Finding the biaxial strain in the (11-20) plane that gives BaSb2O6 (P-31m) a chosen volume per atom

For BaSb2O6 (P-31m), I searched for the biaxial strain in the (11-20) plane that gives a volume per atom of 15.411 Å³ within 0.030 Å³, using calculations with PET-MAD-S 1.6 in UPET. Runs were possible only at -3.6, -2.4, -1.2 and 0 %, so I had to choose from these values.

My first run, at 0 %, gave 15.879 Å³. The value so far was too high. Since stretching a crystal usually gives it more volume, I moved to -2.4 %, which gave 15.419 Å³. That is close enough to the target of 15.411 Å³, and the search ended after two runs.